The question is which of 15 crystals that contain calcium comes within 0.200 eV of a band gap of 2.783 eV. Calculations with LDA in SIESTA 5.4.2 check one candidate at a time. All structures were relaxed with PBEsol before these calculations.

The following list shows the mean atomic mass, known for all candidates.

| candidate | mean atomic mass (u) |
|---|---|
| BaCaZr2O6 (P4/mmm) | 46 |
| CaMn2Sb2 (P-3m1) | 79 |
| CaSn3Se2S2 (P4/mmm) | 77 |
| CaPd2Si2 (I4/mmm) | 62 |
| CaMg3O4 (Pm-3m) | 22 |
| SrCaTaAlO6 (F-43m) | 43 |
| CaCO3 (Pnma) | 20 |
| Ca2MgP2H4O10 (P-1) | 17 |
| CaSnO3 (cubic perovskite) | 41 |
| BaCaSn2O6 (P4/mmm) | 51 |
| Ca2MgSb2H4O10 (P-1) | 27 |
| Ca3Cu3SbAsP (P-6) | 60 |
| BaSrCa8 (P4/m) | 55 |
| CaRuO3 (I4/mcm) | 38 |
| CaCrS4 (I4_1/amd) | 37 |

Earlier results for crystals that contain calcium show a trend: as the mean atomic mass grows, the band gap mostly falls. This trend steers the choice of the next candidate.

The candidate CaPd2Si2 goes first and gives 0.000 eV. The result falls short of the target. We move to a lower mean atomic mass and pick CaRuO3 (38 u), which gives 0.000 eV. Since the value is too low, we choose Ca2MgP2H4O10, whose mean atomic mass is lower at 17 u. Its result is 5.513 eV. The last two results, joined by a straight line, call for a mean atomic mass near 27 u. Among the candidates left, Ca2MgSb2H4O10 at 27 u comes nearest and gives 2.678 eV. This crystal is the one the search looks for, and the search ends after four runs.